We search among 12 films with (11-20) faces for one with a surface energy of 1.6 J/m². A difference of 0.1 J/m² is allowed. Each candidate is calculated in turn with r2SCAN in the unnamed plane-wave code. Earlier calculations give the mean nearest-neighbour distance of each candidate. The table below lists them.

| candidate | crystal structure | film | mean nearest-neighbour distance (Å) |
|---|---|---|---|
| MgS2(11-20) | R-3m | 4.0 Å | 2.2030 |
| AlBiO3(11-20) | R-3 | 5.0 Å | 1.8918 |
| Ga2In3As3P2(11-20) | R3m | 4.1 Å | 2.4238 |
| VMoN2(11-20) | P6_3/mmc | 6.9 Å | 2.0054 |
| CdTe(11-20) | wurtzite | 11.5 Å | 2.7958 |
| ZnInAsSe(11-20) | R3m | 4.2 Å | 2.4411 |
| AlGaO3(11-20) | R-3 | 9.9 Å | 1.8456 |
| Si2GeC(11-20) | P3m1 | 3.5 Å | 1.9148 |
| TiNiSi4(11-20) | R-3m | 5.5 Å | 2.3255 |
| MgZnSe2(11-20) | R3m | 12.4 Å | 2.4525 |
| TaWC(11-20) | P3m1 | 4.6 Å | 2.0808 |
| CsIBr2(11-20) | R-3m | 16.1 Å | 2.9806 |

Earlier results for films with (11-20) faces show a pattern. Those with a larger mean nearest-neighbour distance mostly have a lower surface energy. We use this to choose the next candidate.

We start with CdTe(11-20). The result is 0.2 J/m². Too low. We need a smaller mean nearest-neighbour distance, so we take TiNiSi4(11-20) (2.3255 Å). It gives 1.6 J/m². This is the crystal we want. It took two runs to find it.